We sought the number of layers at which the band gap of In2SeS (R3m) reached 1.303 eV to within 0.040 eV, using r2SCAN+D3(BJ) calculations in VASP. Only the settings 1, 2, 3 and 4 layers were accessible to the calculations.

We started at 2 layers, which gave 1.652 eV. Too high, with no direction known from one run: the next run was at 1 layer and gave 2.143 eV. The direction was wrong, so we turned to 4 layers on the opposite side. This gave 1.305 eV. This met the target of 1.303 eV within the tolerance after three runs in total.

For reference, the table gives every run in the order it was made.

| layers | band gap (eV) |
|---|---|
| 2 | 1.652 |
| 1 | 2.143 |
| 4 | 1.305 |